Among 13 crystals of space group Pm that contain oxygen, I looked for one with a transverse speed of sound of 3.4 km/s (within 0.1 km/s), calculating candidates one by one with MACE-MPA-0 in MACE. The table below gives the volume per atom of the candidates, taken from earlier calculations.

```
candidate      volume per atom (Å³)
Ba2SrPb3O9                    16.31
MgZnCd2S3O                    22.00
NbSi2GeO8                      9.56
Y2Tl2S3O                      25.11
Ca4Se3SO12                    14.84
Zr3Si4SnS2O14                 12.93
Mg3Cd5O8                      15.00
Si2GeSnO8                      9.55
MgZn2HgO4                     13.70
MgZnCd2SO3                    17.12
MgZnGa2In2O8                  12.15
HfTi2TaO8                     11.65
WGeO5                         11.99
```

For crystals of space group Pm that contain oxygen, previous results indicate that the volume per atom and the transverse speed of sound tend to move in opposite directions: where the volume per atom is larger, the transverse speed of sound is mostly lower. This informs the order of candidates. The first candidate is Y2Tl2S3O, with a calculated transverse speed of sound of 1.7 km/s. Too low, so MgZnCd2SO3 was next, as its volume per atom of 17.12 Å³ is smaller. The result was 1.9 km/s. The value is too low. Moving to a smaller volume per atom, the next candidate was HfTi2TaO8, with 11.65 Å³, and it gave 3.4 km/s. With this result, the crystal sought has been found, after three runs.